I want the biaxial strain in the (100) plane at which the mean nearest-neighbour distance of TiO2 (Pnma) reaches 1.8943 Å, within 0.0004 Å. I calculate it with PBEsol in VASP 6.6.1. The available settings are -1.2, 0, +1.2 and +2.4 %, and nothing in between.

I begin with 0 % and get 1.8869 Å. So far the result is too low. I know that stretching a crystal usually moves its atoms apart. That points to +1.2 %, and there I got 1.8894 Å. Closer, not there yet. I continue to +2.4 % and get 1.8943 Å. That meets the target of 1.8943 Å, and I end the search.